The task is to find, among 11 crystals of three elements, a crystal with a formation energy of -1.46 eV/atom within 0.05 eV/atom. We use BEEF-vdW in VASP and treat the candidates one by one.

Earlier calculations give the mean nearest-neighbour distance of each candidate, as the following table lists.

| candidate | mean nearest-neighbour distance (Å) |
|---|---|
| FeRu5Sn6 (C2/m) | 2.70 |
| ScAuTe2 (R-3m) | 2.70 |
| SrCo2O3 (Cmmm) | 2.01 |
| MnGa4Ir3 (Im-3m) | 2.63 |
| Ti3CN2 (Immm) | 2.13 |
| NbAl5Co4 (P4/mmm) | 2.51 |
| TiAlCu (Imma) | 2.63 |
| TiNiO3 (R-3) | 1.92 |
| Pb2Se3S (Fmm2) | 2.62 |
| Sr3InO (Pm-3m) | 2.85 |
| VIr4W3 (Imm2) | 2.65 |

Earlier calculations on crystals of three elements reveal a trend: the crystals with a larger mean nearest-neighbour distance mostly show a higher formation energy as well. The search follows this trend. We take MnGa4Ir3 first and obtain a formation energy of -0.27 eV/atom. We are above the target and move to Ti3CN2, whose mean nearest-neighbour distance of 2.13 Å is smaller. This gives -1.43 eV/atom. With this crystal the search reaches its goal. It takes two runs in all.